The task is to identify which of 11 crystals of space group Cm has a band gap of 3.331 eV, within 0.060 eV. The band gap is calculated for one candidate at a time with LDA in GPAW 26.7.0. Prior to these calculations, all structures were relaxed with PBE.

The mean atomic masses of the candidates are known beforehand and are tabulated below.

```
candidate,mean atomic mass (u)
Ga3In3Sb5As,103.11
Ga3InAsP3,61.48
Al5GaSbP5,40.11
Ga3Sb3As2N4,65.03
Li2In3Ag3,85.24
Ga3SbAs2,80.13
Ga3In2As2P3,68.16
AlGa4InN6,42.06
SiGeN2O,28.95
Al2Ga3SbN6,39.08
Ga5InSb3AsP2,80.47
```

The selection relies on a trend seen in earlier results for crystals of space group Cm: those with a higher mean atomic mass mostly have a smaller band gap.

1. For Ga3SbAs2, the first candidate, the calculated band gap is 0.000 eV.
2. With the result too low, a candidate with a lower mean atomic mass is selected, namely SiGeN2O at 28.95 u. It yields 3.330 eV.

The search is therefore complete, with this crystal as the result after two runs.